## Searching crystals that contain silicon for a wanted minimum direct gap

Of 11 crystals that contain silicon, I want the one whose minimum direct gap is 2.524 eV, within 0.200 eV. Calculations with PBEsol in GPAW 26.7.0 with local orbitals are done for one candidate at a time. Before these calculations, all structures were relaxed with HSE06.

Here is the mean atomic mass of each candidate, known beforehand.

| candidate | structure | mean atomic mass (u) |
|---|---|---|
| FeSi | P2_13 | 42 |
| SiGeN2O | Cc | 29 |
| SiSn6O8 | F-43m | 58 |
| SiO2 | rutile | 20 |
| SiGe6O8 | F-43m | 39 |
| SiPb6O8 | F-43m | 93 |
| SiN2 | Pa-3 | 19 |
| CdAg2SiSe2S2 | C2 | 72 |
| ZnCuAgSiSe4 | I-4 | 73 |
| SiC | P3m1 | 20 |
| BeCdSi2As4 | I-4 | 60 |

For crystals that contain silicon, earlier results suggest that a higher mean atomic mass mostly goes with a smaller minimum direct gap, and the choice of candidates follows this.

The calculation for BeCdSi2As4, the first candidate, gives 1.193 eV. Since the value is too low, a lower mean atomic mass is needed. FeSi has 42 u and gives 0.170 eV. FeSi does not follow the rule of thumb: its result moved away from the target. So mean atomic mass is not the whole story. The search goes on. Since the value is too low, a lower mean atomic mass is needed. SiN2 has 19 u and gives 5.842 eV. A straight line through the last two results puts the target at a mean atomic mass of about 32 u. Of those left, SiGeN2O comes nearest (29 u). It gives 3.941 eV. A linear estimate from the last two results gives a mean atomic mass of about 36 u. The closest remaining candidate is SiGe6O8 (39 u). Its result is 2.603 eV. This is the crystal that was looked for, so the search ends here.